# Finding the pressure that gives La4SeS3O4 (Cm) a chosen density

At what pressure does the density of La4SeS3O4 (Cm) reach 5.920 g/cm³, within 0.020 g/cm³? Calculations with PET-MAD-S 1.6 in UPET answer this. Each run must use one of the listed settings. These are 0, 2, 4 and 6 GPa.

Run one is at 0 GPa. It yields 5.566 g/cm³. Here the result is too low. It is known that pressure raises the density. Following this, we try 4 GPa. It yields 5.811 g/cm³. Draw a straight line through the last two results. It hits the target at about 5.8 GPa. We run the nearest setting, 6 GPa, and get 5.923 g/cm³. It meets the tolerance. In total the search took three runs.